Searching crystals of space group I-4m2 for a given band gap

The search covers 10 crystals of space group I-4m2. Target: a band gap of 0.90 eV, within 0.09 eV. Each candidate is calculated in turn, with PBEsol in SIESTA. Known values of the mean nearest-neighbour distance, from earlier calculations, are as follows:

```
candidate  mean nearest-neighbour distance (Å)
Cd2HgS3                                   2.53
Ga3P2N                                    2.20
MnFePd2                                   2.65
CdHg4S5                                   2.55
MnFePt2                                   2.64
FeSbO4                                    2.01
MnFeNi2                                   2.46
ScTaSi2O8                                 1.71
ZrTiO4                                    1.98
SrCu4PbO4                                 1.96
```

For crystals of space group I-4m2, mean nearest-neighbour distance and band gap tend to move in opposite directions. Earlier results show a larger mean nearest-neighbour distance mostly paired with a smaller band gap. This steers the choice.

Candidate one is Cd2HgS3. Result: 0.61 eV. Too low. MnFeNi2, with a smaller mean nearest-neighbour distance of 2.46 Å, comes next. It yields 0.00 eV. The rule of thumb fails for MnFeNi2. The result moved away from the target. The mean nearest-neighbour distance is only a partial guide. With the value too low, Ga3P2N is chosen next for its smaller mean nearest-neighbour distance of 2.20 Å. Its result is 0.24 eV. The result falls short of the target. So the search moves to a smaller mean nearest-neighbour distance, picking FeSbO4 (2.01 Å). The result is 0.96 eV. The result matches 0.90 eV. This crystal is the answer.